The minimum direct gap of BaSrZr2O6 (P4/mmm) depends on the biaxial strain in the (001) plane. Using LDA in GPAW 26.7.0, we search for the setting that brings it to 3.39 eV, within 0.01 eV. Runs are available at -4.5, -3, -1.5 and 0 % and at no other settings.

At 0 %, the calculation yields 3.45 eV. An initial value above the target, obtained at the limit of the range, left settings on only one side to try. Next was -1.5 %: 3.39 eV. This result lies within the tolerance of the target, and the search ends here.